Crystals of four elements screened for a given mean nearest-neighbour distance

This page records a search among 11 crystals of four elements for a mean nearest-neighbour distance of 2.523 Å, within 0.030 Å. Each candidate is calculated in turn with r2SCAN+rVV10 in the unnamed plane-wave code.

The table below gives the known mean atomic mass of every candidate.

| candidate | structure | mean atomic mass (u) |
|---|---|---|
| In8Ag6BiSb | Cm | 118.53 |
| GeBiSbTe4 | R3m | 130.54 |
| Al4SbAsP2 | R3m | 45.82 |
| Ba2TaGaO6 | Fm-3m | 62.13 |
| SrAlGaSe4 | P4/nbm | 71.46 |
| Ga2Cu2Se3S | C2 | 66.94 |
| Ti3W2MoSe12 | P-62m | 86.38 |
| ScInGe2Te5 | P3m1 | 104.78 |
| Al4SbAsP2 | I-42m | 45.82 |
| InPbAsI2 | P-6m2 | 130.15 |
| HfTi2GeO8 | Pm | 39.57 |

The candidates were chosen with the help of a trend seen in earlier results for crystals of four elements: where the mean atomic mass is higher, the mean nearest-neighbour distance is mostly larger as well.

The first candidate is Ga2Cu2Se3S, for which 2.325 Å is obtained.

The result is below the target. Ti3W2MoSe12, whose mean atomic mass is higher (86.38 u), is calculated next, and 2.544 Å is obtained.

The target of 2.523 Å is met within the tolerance, so this crystal is the one that was looked for.